### Dependence of the volume per atom of SiGe3 (P-4m2) on pressure

The aim is to find the pressure at which the volume per atom of SiGe3 (P-4m2) reaches 20.78 Å³, within 0.08 Å³. This is determined with Tersoff calculations in LAMMPS 22 Jul 2025. Runs are available at 0, 2, 4, 6 and 8 GPa and at no intermediate or further settings.

Starting at 2 GPa, the calculated value is 21.43 Å³. The result so far is too high. Since pressure lowers the volume per atom, the next run used 6 GPa, which gave 20.56 Å³. With the target between the results at 2 GPa and 6 GPa, a run at 4 GPa is made next and gives 20.97 Å³. Neither 4 GPa nor 6 GPa gives a result within the tolerance, although 20.78 Å³ lies between the two, and no setting lies between them. Of the two, 4 GPa is closer, with 20.97 Å³. A linear estimate puts the target at about 4.9 GPa.